Searching among crystals that contain phosphorus for a given melting point

Which of 9 crystals that contain phosphorus reaches a melting point of 1373 K, within 50 K, is settled by calculation. With r2SCAN in VASP 6.6.1, the candidates are treated one at a time. Melting points come from a machine-learned potential, with a correction to r2SCAN. The following table gives, for each candidate, the formation energy obtained in earlier calculations.

```
candidate    structure  formation energy (eV/atom)
AlP        zinc blende                     -0.7483
CdSnP2           I-42d                     -0.1696
CdP2            I4_122                     -0.1754
CdSiP2           I-42d                     -0.2827
CdGeP2           I-42d                     -0.1621
BP         zinc blende                     -0.4943
GaP        zinc blende                     -0.5217
InP        zinc blende                     -0.3715
K3P           P6_3/mmc                     -0.3428
```

For crystals that contain phosphorus, previous results indicate that the formation energy and the melting point tend to move in opposite directions, those with a higher formation energy mostly having a lower melting point. We use this to pick candidates.

The first candidate is K3P, whose melting point comes out as 601 K.

This is too low, so the next candidate should have a lower formation energy: BP, with a formation energy of -0.4943 eV/atom. It gives 2501 K.

The two latest results, taken on a straight line, point to a formation energy of roughly -0.4044 eV/atom. We choose InP, whose formation energy of -0.3715 eV/atom is the nearest remaining, and obtain 1346 K.

The result meets the target of 1373 K within the tolerance, and this crystal is the one sought.